### WSe2 (P6_3/mmc): the biaxial strain in the (0001) plane needed for a wanted density

Question: what biaxial strain in the (0001) plane gives WSe2 (P6_3/mmc) a density of 9.88 g/cm³, within 0.03 g/cm³? The runs below use PBE+D3(BJ) as implemented in GPAW. Available settings: -2, -1, 0, +1 and +2 %. Calculations at other settings are not possible.

My first run is at 0 %. It gives 9.55 g/cm³.

Result so far: too low. It is known that stretching a crystal usually lowers its density, which points to -2 %. That run gives 9.87 g/cm³.

The value is close enough to 9.88 g/cm³, so I end the search after two runs.